Which biaxial strain in the (001) plane gives ScIn3Cu4O8 (C2/m) a mean nearest-neighbour distance of 1.9551 Å, to a tolerance of 0.0010 Å? Runs with PBE in GPAW settle the question. Calculations are available at the following settings only: -1.6, -0.8, 0, +0.8 and +1.6 %.

The first calculation, at 0 %, yields 1.9414 Å. The last value was too low, and stretching a crystal usually moves its atoms apart. Accordingly, +0.8 % is tried next and yields 1.9490 Å.

The straight line through the two most recent results meets the target at about +1.44 %. The nearest possible setting is +1.6 %, and it gives 1.9555 Å. That result lies within the tolerance, and the search is complete.